**Selecting a crystal from crystals of three elements by its transverse speed of sound**

The question is which of 9 crystals of three elements has a transverse speed of sound within 0.100 km/s of 2.389 km/s. Calculations with PBEsol in VASP 6.6.1 are made for one candidate after another.

Earlier calculations give the mean nearest-neighbour distance of every candidate. These values are collected in the table below.

| candidate | mean nearest-neighbour distance (Å) |
|---|---|
| Cs2SnBr6 (Fm-3m) | 2.89 |
| CdCN2 (I-42d) | 1.47 |
| PdAsSe (P2_13) | 2.47 |
| MgSiN2 (P3m1) | 1.78 |
| BaLi2Se2 (I4/mmm) | 2.72 |
| MnAlFe2 (Heusler) | 2.43 |
| Al2TeC (P-4m2) | 2.18 |
| ZnHg2Te3 (I-4m2) | 2.73 |
| LuVHg (I4mm) | 2.95 |

Among crystals of three elements, a larger mean nearest-neighbour distance mostly goes with a lower transverse speed of sound, as earlier results show. The search uses this to choose the next candidate. The first calculation is for MgSiN2. It yields a transverse speed of sound of 5.181 km/s. Since the result is too high, ZnHg2Te3 is chosen next for its larger mean nearest-neighbour distance of 2.73 Å. It yields 1.502 km/s. A straight line through the last two points indicates a mean nearest-neighbour distance of about 2.50 Å, and PdAsSe, whose mean nearest-neighbour distance of 2.47 Å is the nearest among the rest, returns 2.320 km/s. This value is within the tolerance. The search thus ends after three runs with this crystal.